Among 10 crystals that contain boron, we want one whose formation energy comes to −2.53 eV/atom, within 0.10 eV/atom. Calculations run one candidate at a time with r2SCAN in VASP. Below is the mean nearest-neighbour distance of each candidate, as found in earlier calculations.

```json
[
  {"candidate": "In2BP3", "structure": "P3m1", "mean nearest-neighbour distance (Å)": 2.268},
  {"candidate": "YBO3", "structure": "cubic perovskite", "mean nearest-neighbour distance (Å)": 1.874},
  {"candidate": "AlIn4BBi4P2", "structure": "C222", "mean nearest-neighbour distance (Å)": 2.543},
  {"candidate": "B2BiAs", "structure": "P-4m2", "mean nearest-neighbour distance (Å)": 2.180},
  {"candidate": "NiB", "structure": "Cmcm", "mean nearest-neighbour distance (Å)": 1.935},
  {"candidate": "TiVB2", "structure": "Amm2", "mean nearest-neighbour distance (Å)": 2.041},
  {"candidate": "TaB2", "structure": "P6/mmm", "mean nearest-neighbour distance (Å)": 2.002},
  {"candidate": "NbBO4", "structure": "I4_1/amd", "mean nearest-neighbour distance (Å)": 1.571},
  {"candidate": "GaB2Sb2As", "structure": "Imm2", "mean nearest-neighbour distance (Å)": 2.215},
  {"candidate": "NbB2", "structure": "R-3m", "mean nearest-neighbour distance (Å)": 1.962}
]
```

For crystals that contain boron, earlier calculations suggest that the mean nearest-neighbour distance and the formation energy tend to rise together: a larger mean nearest-neighbour distance mostly means a higher formation energy. That guides which candidate to try. The search begins with NbB2. Its formation energy is −0.69 eV/atom. Being too high, this points towards a smaller mean nearest-neighbour distance. The candidate NbBO4, with a mean nearest-neighbour distance of 1.571 Å, gives −2.75 eV/atom. Too low a value calls for a larger mean nearest-neighbour distance. The candidate YBO3, with 1.874 Å, is calculated next and gives −2.53 eV/atom. This is the crystal we were looking for, so the search stops here.